## Selecting from crystals that contain titanium by formation energy

This search goes through 13 crystals that contain titanium to find one with a formation energy of −0.405 eV/atom within 0.100 eV/atom. The calculations use r2SCAN in VASP, one crystal at a time.

Earlier calculations provide the mean nearest-neighbour distance for every candidate, as summarised below.

```
candidate    structure  mean nearest-neighbour distance (Å)
LaYTi2O6        P4/mmm                               2.1004
HfTiSe4           P2_1                               2.5824
HfTi5Ge4          P4/m                               2.6067
TiAlRu2        Heusler                               2.6226
Ti2NbN3           Immm                               2.1219
Ti2TaAl6          C222                               2.7073
Ba2ScTiO6        Fm-3m                               2.1726
TiNbSi3Ge           C2                               2.5617
Ti3VW2N6          Amm2                               2.1080
TiHg            P4/nmm                               2.8562
TiAl              Cmcm                               2.6447
Ti2Ta2AlRu5       Amm2                               2.6419
Ti3V3Al2C4        P3m1                               2.1781
```

For crystals that contain titanium, previous results indicate that the formation energy is mostly higher where the mean nearest-neighbour distance is larger. This trend is used to choose candidates.

The search begins with Ti3V3Al2C4. Its calculated formation energy is −0.778 eV/atom. This is too low, so a crystal with a larger mean nearest-neighbour distance is next: TiNbSi3Ge, whose mean nearest-neighbour distance is 2.5617 Å. It gives −0.466 eV/atom. This crystal therefore meets the requirement, which completes the search.